## Biaxial strain in the (0001) plane as a control on the density of MoTe2 (P6_3/mmc)

For MoTe2 (P6_3/mmc), the question is which biaxial strain in the (0001) plane yields a density of 7.35 g/cm³ within 0.03 g/cm³. Calculations with rev-vdW-DF2, carried out in VASP 6.6.1, provide the answer. It should be kept in mind that the calculations were restricted to -3, -1.5, 0, +1.5 and +3 %.

A first calculation at 0 % gives a value of 7.67 g/cm³. The current value is too high, and the physics offers a clear guide here: stretching a crystal usually lowers its density. Following this, the search turns to +1.5 %, where the value is 7.50 g/cm³. The last two runs, joined by a straight line, point to roughly +2.8 %. At +3 %, the closest setting available, the value is 7.34 g/cm³. This meets the target of 7.35 g/cm³ within the tolerance, which concludes the search after three runs.